# Matching a set shear modulus: survey of crystals that contain copper

This memo sets out a search among 9 crystals that contain copper for a shear modulus of 70.19 GPa within 0.90 GPa, calculating one candidate at a time with EAM in LAMMPS.

The volume per atom of each candidate is known from earlier calculations and is listed below.

```
candidate              volume per atom (Å³)
FeCu (P4/mmm)                        11.988
Al2CuAg2 (C2/m)                      15.941
CoCu2Pt (R3m)                        12.328
AlCuPt (half-Heusler)                15.333
CoNiCu (C2/m)                        11.259
Al3CuAg (R3m)                        15.848
TiCu4Ag (F-43m)                      13.861
CoCu2 (I4/mmm)                       11.604
Cu3AgPt2 (Amm2)                      13.282
```

In crystals that contain copper, earlier calculations show the shear modulus tending to be lower when the volume per atom is larger. Candidates are chosen with this in mind.

The first candidate is Al2CuAg2, with a shear modulus of 37.19 GPa. Next comes FeCu, chosen for its smaller volume per atom of 11.988 Å³ because the last result was too low, and it yields 33.96 GPa. FeCu departs from the rule of thumb, its result lying further from the target, so the volume per atom alone is an imperfect guide. Next comes CoNiCu, chosen for its smaller volume per atom of 11.259 Å³ because the last result was too low, and it yields 70.33 GPa. That matches the target of 70.19 GPa, so this is the crystal being looked for.